# Looking among crystals of four elements for one with a given shear modulus

The aim is to find, among 12 crystals of four elements, a crystal whose shear modulus is 88.1 GPa to within 3.0 GPa. Each candidate is calculated in turn with SevenNet-l3i5 using SevenNet 0.13.0. From earlier calculations, the formation energy of each candidate is already known:

| candidate | structure | formation energy (eV/atom) |
|---|---|---|
| Li4Al3GaO8 | P1 | -2.5669 |
| ZnCd2Se2S | I-4m2 | -0.6581 |
| In8NiCuAg2 | P422 | -0.0472 |
| Al4CoNi2Pt | I4/mmm | -0.7153 |
| Ba2ScTaO6 | P4/mmm | -3.1280 |
| TiNbW2Si4 | Pmm2 | -0.3154 |
| Ni3PdSi2Ge2 | Pm | -0.4273 |
| Co2Ni2Si3Ge | Pm | -0.4631 |
| LuAlGa2O6 | R3 | -2.5298 |
| Ni3PtSi2Pb2 | Pm | -0.2915 |
| Cd3HgTe2S2 | Cm | -0.4071 |
| Al2TlCuO4 | P-6m2 | -2.0116 |

Since earlier results for crystals of four elements show that a higher formation energy mostly comes with a lower shear modulus, that relation is used to decide which candidate to try.

Li4Al3GaO8 was calculated first and gives a shear modulus of 52.6 GPa.

Being too low, this calls for a candidate with a formation energy that is lower. Ba2ScTaO6, at -3.1280 eV/atom, gives 87.9 GPa.

That matches the target of 88.1 GPa, and the search ends after two runs.